Search over pressure for a chosen Fermi velocity of HgPSe2 (R-3m)

At which pressure does the Fermi velocity of HgPSe2 (R-3m) come to 6.87 ×10⁵ m/s, within 0.01 ×10⁵ m/s? Calculations with PBE+D3 in GPAW 26.7.0 answer this. Before these calculations, the crystal structures had been relaxed with PBE. Results are available for 0, 0.5, 1 and 1.5 GPa, and nowhere in between.

The search opens with a run at 1 GPa, which gives 6.94 ×10⁵ m/s. Too high so far. A single point cannot tell which way the value moves, so another run is made at 0 GPa, giving 6.80 ×10⁵ m/s. Following a straight line through the last two points, the target should be reached near 0.50 GPa. At 0.5 GPa, the closest available setting, the result is 6.87 ×10⁵ m/s. With the target of 6.87 ×10⁵ m/s met within the tolerance, the search ends.

In the order in which they were made, the runs described above are as follows.

| pressure (GPa) | mean Fermi velocity (×10⁵ m/s) |
|---|---|
| 1 | 6.94 |
| 0 | 6.80 |
| 0.5 | 6.87 |